The aim of this numerical experiment is to find the pressure at which the mean nearest-neighbour distance of ZrAg (P4/nmm) reaches 2.857 Å, within 0.004 Å, using PBEsol calculations in VASP 6.6.1. Runs are available at 0, 3, 6, 9 and 12 GPa and at no other setting.

The first run, at 0 GPa, gives 2.878 Å.

As the current result is too high and pressure usually brings the atoms closer together, the search continues on the side this indicates, with 3 GPa. That run gives 2.856 Å. This lies within the tolerance around the target of 2.857 Å, so the search ends here after two runs.